We seek the share of C replaced by Ge at which Sc2C (CdI2 type) has a lattice parameter a of 3.3683 Å, within 0.0080 Å. The answer comes from r2SCAN+D3(BJ) calculations in the unnamed plane-wave code. The available settings are 0, 5.56, 11.11 and 25 %. No others can be used.

A first run at 0 % gives 3.3065 Å.

The search started from an extreme setting. That run gave a value that was too low. All remaining settings therefore lie on one side. The next choice was 5.56 %, which gave 3.3360 Å.

The last two runs suggest, on a straight line, about 11.6 %. So the next run is at 11.11 %, the nearest setting. It gives 3.3669 Å.

The result lies within the tolerance. No further runs are needed.